Our question is this: which thickness of a film with (10-10) faces brings the mean nearest-neighbour distance of AlP (wurtzite) to 2.32 Å, to within 0.01 Å? To find out, we run calculations with PBE in GPAW 26.7.0. One practical point before we go on: calculations can be done only at 6.7, 10, 13.4 and 16.7 Å.

We start at 10 Å and get 2.34 Å. Since the value is too high and we do not yet know which way to go, we add a run at 6.7 Å, which gives 2.32 Å. That is close enough to the target of 2.32 Å, so the search stops here after two runs.